Among 13 point defects in crystals that contain tantalum, the one sought has a defect formation energy of 4.91 eV, allowing 0.20 eV. Its defect formation energy is obtained candidate by candidate with MACE-MPA-0 in MACE. Known values of the outward shift of the neighbours from earlier calculations are collected for all candidates here.

<table>
<tr><th>candidate</th><th>crystal structure</th><th>defect</th><th>mean outward shift of neighbours (Å)</th></tr>
<tr><td>TiTaNbC3</td><td>P2/m</td><td>Ti vacancy, cell of 23 atoms</td><td>0.07</td></tr>
<tr><td>HfTaC2</td><td>R-3m</td><td>Ta-on-Hf antisite, cell of 28 atoms</td><td>-0.03</td></tr>
<tr><td>SrTa2O6</td><td>P4/mmm</td><td>Sr vacancy, cell of 35 atoms</td><td>0.07</td></tr>
<tr><td>Ba2ZrTaO6</td><td>Fm-3m</td><td>Ba vacancy, cell of 39 atoms</td><td>0.08</td></tr>
<tr><td>K3Ta2NbO9</td><td>P4/mmm</td><td>O vacancy (site 2 of 4), cell of 29 atoms</td><td>0.18</td></tr>
<tr><td>TaMoN2</td><td>P-3m1</td><td>N vacancy, cell of 35 atoms</td><td>-0.05</td></tr>
<tr><td>Ta6CN2</td><td>P-31m</td><td>Ta vacancy, cell of 26 atoms</td><td>0.05</td></tr>
<tr><td>TiTaRu2</td><td>P4/mmm</td><td>Ta vacancy, cell of 31 atoms</td><td>0.02</td></tr>
<tr><td>TaAsO5</td><td>P4/nmm</td><td>O vacancy (next to 2 Ta), cell of 27 atoms</td><td>0.15</td></tr>
<tr><td>K2TaNbO6</td><td>P4mm</td><td>O vacancy (next to 1 Ta), cell of 29 atoms</td><td>0.26</td></tr>
<tr><td>LaYTa2O8</td><td>P2</td><td>Y-on-Ta antisite (site 1 of 2), cell of 24 atoms</td><td>0.21</td></tr>
<tr><td>TaNb7As2P6</td><td>Cm</td><td>P vacancy (site 1 of 6), cell of 31 atoms</td><td>0.03</td></tr>
<tr><td>TiTaNb2N4</td><td>P3m1</td><td>N vacancy (next to 3 Ta and 3 Ti), +1.5% biaxial strain in the (0001) plane, cell of 31 atoms</td><td>0.01</td></tr>
</table>

In earlier results for point defects in crystals that contain tantalum, crystals whose outward shift of the neighbours is larger mostly had a higher defect formation energy. The search follows this rule within the family.

For the Ta vacancy in TiTaRu2, the first candidate, the calculation gives 1.72 eV. Since the result falls short of the target, the O vacancy in TaAsO5 follows, its outward shift of the neighbours being larger at 0.15 Å. The result is 4.49 eV. From a linear estimate the target lies near an outward shift of the neighbours of 0.17 Å. Among the candidates left, the O vacancy in K3Ta2NbO9 at 0.18 Å is closest. It returns 4.88 eV. Here the crystal that was looked for is found, and no further candidates are needed.